# Looking for the right maximum zone-centre phonon frequency without LO shift among crystals of two elements

There are 11 crystals of two elements to choose from, and the target is a maximum zone-centre phonon frequency without LO shift of 467.5 cm⁻¹, within 10.0 cm⁻¹. Each candidate gets its own PET-OMat-S calculation in UPET. The mean atomic mass of every candidate is already known and is listed below.

| candidate | mean atomic mass (u) |
|---|---|
| In2Bi (antifluorite) | 146.21 |
| MnPt (CsCl type) | 125.01 |
| TaAl (P4/mmm) | 103.97 |
| GePb2 (P-3m1) | 162.34 |
| TiO (rock salt) | 31.93 |
| NbCo3 (Cu3Au type) | 67.43 |
| CoAg3 (Cu3Au type) | 95.64 |
| LaH2 (fluorite) | 46.98 |
| Nb3Si (Cu3Au type) | 76.70 |
| Ta2In3 (P4/m) | 141.27 |
| Ce3Sn (Cu3Au type) | 134.77 |

Previous results offer a hint for crystals of two elements: where the mean atomic mass is higher, the maximum zone-centre phonon frequency without LO shift is mostly lower.

The first candidate is TaAl, and its maximum zone-centre phonon frequency without LO shift comes out as 295.5 cm⁻¹. Below the target, then. Next in line is Nb3Si, chosen for its lower mean atomic mass of 76.70 u, and it gives 271.9 cm⁻¹. Here Nb3Si goes the wrong way, which shows that mean atomic mass is not the whole story. The search continues. To bring the value up, a crystal with a lower mean atomic mass is chosen: TiO, at 31.93 u. It gives 462.1 cm⁻¹. This is the crystal the search was looking for, found after three runs.